Finding the pressure that gives GaP (zinc blende) a set maximum zone-centre phonon frequency without LO shift

We look for the pressure that brings the maximum zone-centre phonon frequency without LO shift of GaP (zinc blende) to 359.47 cm⁻¹, to within 0.50 cm⁻¹, with PBEsol calculations run in VASP. You can run the calculation at 0, 0.5, 1 and 2 GPa, but at no other setting.

The first run, at 1 GPa, gives 361.97 cm⁻¹.

The value exceeds the target. To find the direction, a second run is made at 0 GPa. It gives 356.94 cm⁻¹.

From a straight line through the last two points, the target lies at about 0.50 GPa. At 0.5 GPa, the nearest available setting, the run gives 359.48 cm⁻¹.

That meets the target 359.47 cm⁻¹ within the tolerance. Search complete after three runs.